Search among sulfur vacancies for a target defect formation energy

Which of 13 sulfur vacancies has a defect formation energy of 2.695 eV, within 0.070 eV? The defect formation energy is calculated with PBE+D3(BJ) in VASP, one candidate at a time. For each candidate, the maximum shift of a host atom from earlier calculations is:

```
candidate  crystal structure                                      defect  max. shift of a host atom (Å)
Ga4TeSeS2               P3m1   S vacancy (site 1 of 2), cell of 31 atoms                           0.13
ZnIn2S4                  R3m  S vacancy (next to 3 In), cell of 27 atoms                           0.31
W4SeS7                    Cm   S vacancy (site 5 of 7), cell of 23 atoms                           0.06
Mo4TeSeS6               P3m1   S vacancy (site 2 of 6), cell of 35 atoms                           0.08
HfS2               CdI2 type                 S vacancy, cell of 26 atoms                           0.31
Bi4SeS                 P-3m1                 S vacancy, cell of 35 atoms                           0.21
ZrSnSe2S2               P3m1  S vacancy (next to 3 Sn), cell of 23 atoms                           0.68
W3MoTe4S4                 Pm   S vacancy (site 1 of 4), cell of 23 atoms                           0.18
ZrSnSeS3                P3m1   S vacancy (site 3 of 3), cell of 23 atoms                           0.70
WMo2S6                    Cm   S vacancy (site 5 of 6), cell of 26 atoms                           0.07
W3MoSe2S6                 Cm   S vacancy (site 5 of 6), cell of 35 atoms                           0.09
TaWS4                  P-6m2  S vacancy (next to 3 Ta), cell of 23 atoms                           0.30
W3MoSe3S5                 Cm   S vacancy (site 3 of 5), cell of 23 atoms                           0.07
```

For sulfur vacancies, earlier results link a larger maximum shift of a host atom to a lower defect formation energy in most cases. The choice follows this rule.

First candidate: the S vacancy in ZrSnSeS3. Its defect formation energy comes out as 1.830 eV. The value falls short of the target, so the next candidate has a smaller maximum shift of a host atom. The S vacancy in ZnIn2S4, at 0.31 Å, gives 1.989 eV. The value lies below the target, so the S vacancy in Ga4TeSeS2 is chosen for its smaller maximum shift of a host atom, 0.13 Å. It yields 3.343 eV. The last two results, joined by a straight line, suggest a maximum shift of a host atom of about 0.22 Å. The nearest candidate still available is the S vacancy in Bi4SeS at 0.21 Å. It gives 1.176 eV. Following a linear estimate, the target should lie at a maximum shift of a host atom of about 0.15 Å. No remaining crystal is closer to this than the S vacancy in W3MoTe4S4, at 0.18 Å. Its result is 2.663 eV. The result is within the tolerance. This crystal is the one sought, found after five runs.